This section looks for one among 9 crystals that contain nickel with a mean nearest-neighbour distance of 2.4878 Å, within 0.0090 Å. Candidates are calculated one at a time with optB88-vdW in SIESTA. The following table gives the mean atomic mass of every candidate. This property is known in advance.

```json
[
  {"candidate": "Ni2SnBi (P-6m2)", "mean atomic mass (u)": 111},
  {"candidate": "NiSi2 (fluorite)", "mean atomic mass (u)": 38},
  {"candidate": "NiCu3Se2S2 (Cmm2)", "mean atomic mass (u)": 59},
  {"candidate": "CoNiCu2 (Cm)", "mean atomic mass (u)": 61},
  {"candidate": "NiPdSi2 (Pmmn)", "mean atomic mass (u)": 55},
  {"candidate": "TaAl2Ni (I4/mmm)", "mean atomic mass (u)": 73},
  {"candidate": "Zr2FeNi3 (R-3m)", "mean atomic mass (u)": 69},
  {"candidate": "InNi2 (P6_3/mmc)", "mean atomic mass (u)": 77},
  {"candidate": "NiPdPt2Ge4 (Pm)", "mean atomic mass (u)": 106}
]
```

Earlier work on crystals that contain nickel gives a rule. A higher mean atomic mass mostly means a larger mean nearest-neighbour distance. The search follows this rule.

The first candidate is NiCu3Se2S2. Its mean nearest-neighbour distance comes out as 2.3003 Å. The result is too low. The next candidate is NiPdPt2Ge4, with a higher mean atomic mass of 106 u. It gives 2.4876 Å. This crystal fits. Two runs were made in all.